Which of the 10 single layers has an electron affinity of 3.41 eV, within 0.10 eV, is found by calculating candidates in turn with r2SCAN in the unnamed code.

The following table lists the band gap of each candidate, known from earlier calculations.

```
candidate	band gap (eV)
Sn2BrN	0.727
PbBr2	3.175
Zr3SeS5	1.343
Cd2PbBr6	3.838
HfTiSe4	0.231
BaSrI2F2	5.042
ScTeCl	2.352
Y2Sb4Te9	1.221
GaAlN2	3.192
Sn3BiSb5Te12	0.816
```

Earlier results for single layers show that those with a larger band gap mostly have a smaller electron affinity. This guides the choice of the next candidate. BaSrI2F2 is calculated first and gives 2.07 eV. To raise the result, PbBr2 is taken next, with a smaller band gap of 3.175 eV. It gives 4.10 eV. A straight line through the last two results puts the target at a band gap of about 3.810 eV. Of the remaining candidates, Cd2PbBr6 comes nearest (3.838 eV). It gives 3.40 eV. This is the crystal that was looked for. The search took three runs.